# Search over strain along [0001] under uniaxial stress for a chosen mean nearest-neighbour distance of NaSbTe2 (R-3m)

For NaSbTe2 (R-3m), the strain along [0001] under uniaxial stress that gives a mean nearest-neighbour distance of 3.1003 Å, within 0.0007 Å, is sought with PBEsol calculations in VASP 6.6.1. Only the settings 0, +1.2, +2.4 and +3.6 % are available for runs.

Run one: +2.4 %, with 3.1085 Å. So far the result is too high, and stretching a crystal usually moves its atoms apart. The search therefore moves to +1.2 %: 3.1040 Å. A linear estimate from the last two runs puts the target near +0.2 %. The closest setting, 0 %, yields 3.0999 Å. That is close enough to 3.1003 Å, within tolerance, so no further run is made.